There are 12 crystals of space group R3m to choose from. We look for one with a maximum zone-centre phonon frequency without LO shift of 575.5 cm⁻¹, within 20.0 cm⁻¹. The maximum zone-centre phonon frequency without LO shift is calculated with SevenNet-l3i5 in SevenNet 0.13.0, one candidate at a time.

We start from known values. The table shows the bulk modulus of each candidate, taken from earlier calculations.

```json
[
  {"candidate": "Y2ScAl2N5", "bulk modulus (GPa)": 141.3},
  {"candidate": "Sn4TeS7", "bulk modulus (GPa)": 32.4},
  {"candidate": "MgSnBi2", "bulk modulus (GPa)": 23.7},
  {"candidate": "Si11Ge3", "bulk modulus (GPa)": 86.4},
  {"candidate": "GaIn3Sb2P2", "bulk modulus (GPa)": 41.5},
  {"candidate": "TiTaSiC", "bulk modulus (GPa)": 162.7},
  {"candidate": "V4SeS7", "bulk modulus (GPa)": 33.6},
  {"candidate": "Mn2ZnCdTe4", "bulk modulus (GPa)": 37.9},
  {"candidate": "TiZnSeC", "bulk modulus (GPa)": 46.1},
  {"candidate": "CoNi2Cu2", "bulk modulus (GPa)": 203.2},
  {"candidate": "Mg2Zn3O5", "bulk modulus (GPa)": 125.4},
  {"candidate": "TiNbSiC", "bulk modulus (GPa)": 157.1}
]
```

For crystals of space group R3m, earlier results link two properties. A higher bulk modulus mostly comes with a higher maximum zone-centre phonon frequency without LO shift. We pick candidates with this in mind. First comes Sn4TeS7. The calculated maximum zone-centre phonon frequency without LO shift is 296.6 cm⁻¹. We are below the target. Next is Mg2Zn3O5, with a higher bulk modulus of 125.4 GPa. Its result is 581.4 cm⁻¹. The tolerance is met. We have found the crystal we were looking for.